**SiGeO4 (Cmmm): setting the mean nearest-neighbour distance by strain along [100] under uniaxial stress**

At which strain along [100] under uniaxial stress does the mean nearest-neighbour distance of SiGeO4 (Cmmm) reach 1.850 Å, within 0.002 Å? We answer this with rigid-ion Morse calculations in LAMMPS. Only the settings -2, -1, 0, +1 and +2 % are available for runs.

Starting at 0 %, the result is 1.835 Å. The value so far is too low. Since stretching a crystal usually moves its atoms apart, the next setting is +1 %, which gives 1.844 Å.

The last two runs, joined by a straight line, point to about +1.7 %. The closest setting we can use is +2 %, giving 1.850 Å. The result lies within the tolerance, and the search ends after three runs.